At which strain along [11-20] under uniaxial stress does the volume per atom of Al2GaAsP2 (P3m1) come to 21.84 Å³, within 0.02 Å³? GFN1-xTB calculations in tblite 0.8.0 were used to find out. Runs were possible only at -1, 0, +1 and +2 %.

The starting point was 0 %. The result was 21.94 Å³. The last result was too high. The next setting, -1 %, was chosen on the side indicated by the fact that stretching a crystal usually gives it more volume. It gave 21.83 Å³. The result met the target of 21.84 Å³ within the tolerance, so no further runs were made.